Calculations with RPBE in PySCF were used to find the biaxial strain in the (0001) plane giving LiNbO2 (P6_3/mmc) a band gap of 1.707 eV, within 0.007 eV. Relaxation of the structures had been done with PBE, ahead of the calculations listed here. Runs were possible only at the following settings: -1, -0.5, 0, +0.5 and +1 %.

The run at 0 % came first and gave 1.656 eV. Too low so far. One run alone could not show the direction, and a second was made at +0.5 %, with 1.624 eV.

A linear estimate from the last two runs put the target at about -0.80 %. The run was made at -1 %, the nearest available, and gave 1.726 eV. From the last two runs, a linear estimate pointed to about -0.72 %. At -0.5 %, the nearest setting available, the result was 1.690 eV. Results for -1 % and -0.5 %, neighbouring settings, fell on either side of 1.707 eV, both outside the tolerance, so no setting was found. The result for -0.5 %, 1.690 eV, was the closest. On a straight line between the two results the target would be reached at about -0.74 %.